# Target net spin moment per atom of ZrFe6Ge6 (P6/mmm): scan over biaxial strain in the (11-20) plane

Calculations with PBEsol in GPAW 26.7.0 were used to find the biaxial strain in the (11-20) plane giving ZrFe6Ge6 (P6/mmm) a net spin moment per atom of 0.646 μB, within 0.010 μB. The structures used here came from an earlier relaxation with r2SCAN. Only the settings -2.4, -1.2, 0, +1.2 and +2.4 % were available for the runs.

At 0 %, the first run gave 0.826 μB.
The value was too high. With only one run, the direction was unknown, so a second run followed at +1.2 %, giving 0.872 μB.
The wrong way: a run on the other side, at -2.4 %, gave 0.653 μB.
This was within the tolerance, and the search ended after three runs.